Which biaxial strain in the (0001) plane gives GaGe2SbTe5 (P3m1) a volume per atom of 28.4 Å³ within 0.1 Å³? Runs with vdW-DF-C09 in SIESTA 5.4.2 answer this. Runs are possible only at -2, -1, 0, +1 and +2 %.

Starting at +2 %, the result is 28.8 Å³. The result is too high, and stretching a crystal usually gives it more volume. The search therefore continues with 0 %, giving 28.4 Å³. That matches 28.4 Å³ within tolerance, and the search stops here, after two runs.